The question here is which biaxial strain in the (001) plane brings the density of Ba2ZrTiO6 (P4/mmm) to 6.330 g/cm³, within 0.020 g/cm³. I ran rigid-ion Morse in LAMMPS to find it. The available runs cover -2.4, -1.2, 0, +1.2 and +2.4 % and nothing in between.

The run at +1.2 % comes out at 6.051 g/cm³.

With the value too low, I used what is known from physics: stretching a crystal usually lowers its density. That pointed me to 0 %, and the run gave 6.149 g/cm³.

A straight line through the last two runs reaches the target at about -2.2 %. The nearest setting available is -2.4 %, which gives 6.342 g/cm³.

That is close enough, so no further runs were needed.